**Searching crystals of space group P3m1 for a target elastic constant C13**

The question here is which of 13 crystals of space group P3m1 has an elastic constant C13 of 78.62 GPa, to within 1.00 GPa. We calculate the elastic constant C13 for one candidate at a time with PBE+D3 in CP2K.

We already have the formation energies of all the candidates from earlier work:

\begin{tabular}{lr}
\hline
candidate & formation energy (eV/atom) \\
\hline
Sn2TeSeS2 & -0.2764 \\
AlIn2AsP2 & -0.3428 \\
Sn4SeS7 & -0.4211 \\
Cd3TeSeS & -0.5420 \\
LaLuO3 & -3.4119 \\
Ag2PbAsI & -0.1587 \\
Al2SbAs & -0.2924 \\
AlInAsP & -0.3585 \\
GePbCS & 0.4645 \\
Al3AsP2 & -0.6160 \\
AlTlAsP & -0.1418 \\
Cd2Hg2SeS3 & -0.4329 \\
GaInAsN & -0.1177 \\
\hline
\end{tabular}

Among crystals of space group P3m1, a higher formation energy has mostly gone with a lower elastic constant C13 in earlier results. We use this to choose the next candidate.

Starting with Cd2Hg2SeS3, the result is 39.34 GPa. This is below the target, so we move to a crystal with a lower formation energy, namely LaLuO3 (−3.4119 eV/atom), which gives 78.74 GPa. The result meets the target of 78.62 GPa, so this is the crystal we wanted.